Our target is a density of 4.525 g/cm³ for Mn2AsCl (P4mm), within 0.008 g/cm³. We vary the biaxial strain in the (001) plane and calculate each setting with rev-vdW-DF2 in VASP. At present the workflow accepts just the settings -1.2, 0, +1.2 and +2.4 %.

We begin with a run at 0 %, which gives 4.506 g/cm³. The result so far is too low. Since stretching a crystal usually lowers its density, the search moves to −1.2 %, which gives 4.546 g/cm³. Between −1.2 % and 0 %, which sit next to each other among the available settings, the result crosses 4.525 g/cm³ without either run landing within the tolerance. The search reports 0 % as the closest, at 4.506 g/cm³. Linear interpolation gives about −0.6 %.